We want to find the pressure at which Zr2TiVS8 (P-3m1) has a lattice parameter c of 21.818 Å, give or take 0.080 Å. To get there we run rev-vdW-DF2 calculations in VASP. The settings we can run are 0, 1, 2 and 4 GPa, and those are the only ones available to us.

First we try 4 GPa. The result is 21.639 Å. The value so far is too low. We know that pressure usually shortens the lattice parameters, so the next setting should be on the side this points to. That is 1 GPa, and it gives 22.341 Å.

With the target between the results at 1 GPa and 4 GPa, the natural next step is 2 GPa, which gives 22.053 Å. So the search ends without a setting that works. The results for 2 GPa and 4 GPa sit on either side of 21.818 Å, and each is outside the tolerance. Of the two, 4 GPa comes closest, with 21.639 Å. Drawing a straight line between them, we would reach the target at roughly 3.1 GPa.